## Matching a Debye temperature within crystals of space group P1

The goal is to find, among 10 crystals of space group P1, one with a Debye temperature of 178.87 K ± 10.00 K. Each candidate is calculated with MACE-MPA-0+D3(BJ) in MACE 0.3.16. Previous calculations provide the volume per atom of every candidate, as listed below.

| candidate | volume per atom (Å³) |
|---|---|
| NaLiY2S4 | 20.6 |
| Ge2SnS2O4 | 17.6 |
| AlIn7O12 | 12.0 |
| Ge2SnS5O | 22.8 |
| NaCa2LiSi2H2O8 | 11.3 |
| ZrTiSi2N4O2 | 14.3 |
| SiGe3N4O2 | 13.4 |
| Be2SiGeAsP3 | 17.2 |
| Mg5ZnHg2Te4S4 | 27.6 |
| Be2SiGeAs3P | 18.4 |

In earlier results for crystals of space group P1, the Debye temperature is mostly lower where the volume per atom is larger. The search relies on this within these crystals.

First, SiGe3N4O2 is calculated, giving a Debye temperature of 532.91 K. Since the value is too high, we choose Mg5ZnHg2Te4S4, whose volume per atom is larger at 27.6 Å³. The result is 172.15 K. This crystal matches the target of 178.87 K, and the search ends after two runs.